Our goal is an elastic constant C13 of 129.96 GPa, within 4.00 GPa, and the candidates are 9 crystals that contain indium. Each is calculated separately with PET-OMAD-S using UPET 0.3.1.

Before the search begins, it helps to recall the volume per atom of each candidate, which earlier calculations have already provided. These values are given in the following table.

\begin{tabular}{lrr}
\hline
candidate & structure & volume per atom (Å³) \\
\hline
Ga3In2As4P & R3m & 24.368 \\
AlIn6As2P5 & I4mm & 20.843 \\
Y3InN4 & I4/mmm & 13.944 \\
Y6InPbC2 & P4/mmm & 22.985 \\
ScInN2 & I4\_1/amd & 11.899 \\
Cs2NaInI6 & P4/mmm & 43.743 \\
Sc6AlInN8 & P-42m & 13.820 \\
Ti4AlInC2 & P-6m2 & 14.136 \\
AlIn4Sb5 & I-4m2 & 33.421 \\
\hline
\end{tabular}

Since earlier results for crystals that contain indium show that a larger volume per atom mostly goes with a lower elastic constant C13, the volume per atom of each candidate serves as a guide in choosing which one to try.

Our first calculation is for Cs2NaInI6, and it returns an elastic constant C13 of 4.10 GPa. The result falls short of the target. We therefore choose Y3InN4, with its smaller volume per atom of 13.944 Å³, and the calculation gives 91.73 GPa. Being below the target, the result points toward a smaller volume per atom, so we calculate ScInN2 (11.899 Å³) and find 127.35 GPa. This is within the tolerance around the target of 129.96 GPa, so the crystal sought has been found.